We have 13 crystals that contain rhenium and want one whose electron–phonon coupling constant is 1.0, give or take 0.1. The electron–phonon coupling constant is calculated with the unnamed code at the PBEsol level, one crystal at a time. Here is the Drude plasma energy of each candidate, as found in earlier calculations.

| candidate | structure | Drude plasma energy (eV) |
|---|---|---|
| Pt3Re | I4/mmm | 5.9 |
| ReO3 | ReO3 type | 5.8 |
| TaRe | P4/nmm | 5.1 |
| TiTaRe2 | P4mm | 5.9 |
| Ta2Re3 | R-3m | 6.4 |
| TaRe2 | CdI2 type | 8.2 |
| NbRe2 | I4/mmm | 8.0 |
| NbRe2 | CdI2 type | 8.4 |
| ReB2 | P6_3/mmc | 6.1 |
| NbRe | Cmme | 6.8 |
| VRe | CsCl type | 6.0 |
| ReW | CsCl type | 8.7 |
| Re2W3 | R-3m | 7.9 |

Earlier results for crystals that contain rhenium show that those with a higher Drude plasma energy mostly have a larger electron–phonon coupling constant. We use this to guide our choice.

We start with Pt3Re, whose electron–phonon coupling constant comes out as 0.3. Since the value is too low, we look for a higher Drude plasma energy. Re2W3 has 7.9 eV, and its result is 0.8. Fitting a straight line to the last two results, we expect the target near a Drude plasma energy of 8.7 eV. We try ReW, the nearest remaining candidate at 8.7 eV, and get 1.5. Since the value is too high, we look for a lower Drude plasma energy. NbRe2 (I4/mmm) has 8.0 eV, and its result is 0.9. This is within the tolerance, so this crystal is the one we were looking for.